### Picking one of the crystals with the rock-salt structure by its Fermi velocity

We look for a crystal with a Fermi velocity of 1.5 ×10⁵ m/s, within 0.3 ×10⁵ m/s. There are 8 crystals with the rock-salt structure to choose from. Each candidate is calculated on its own, with WC in PySCF. Structure relaxation was a separate step. It used another method, PBE. For every candidate, the mean atomic mass is known in advance. Here it is.

\begin{tabular}{lr}
\hline
candidate & mean atomic mass (u) \\
\hline
HoP & 97.95 \\
SiSn & 73.40 \\
HoS & 98.50 \\
HoTe & 146.26 \\
TbS & 95.50 \\
TbN & 86.47 \\
NbN & 53.46 \\
TmN & 91.47 \\
\hline
\end{tabular}

Which candidate comes next? For crystals with the rock-salt structure, earlier results help. A higher mean atomic mass there mostly means a lower Fermi velocity. We start with NbN. Its Fermi velocity comes out as 8.5 ×10⁵ m/s. Too high. We move to a higher mean atomic mass and choose TmN, whose mean atomic mass is 91.47 u. The result is 1.0 ×10⁵ m/s. A straight line through the last two results puts the target at a mean atomic mass of about 88.94 u. Of the crystals left, TbN comes nearest, with 86.47 u. It gives 1.7 ×10⁵ m/s. This is the crystal we were looking for.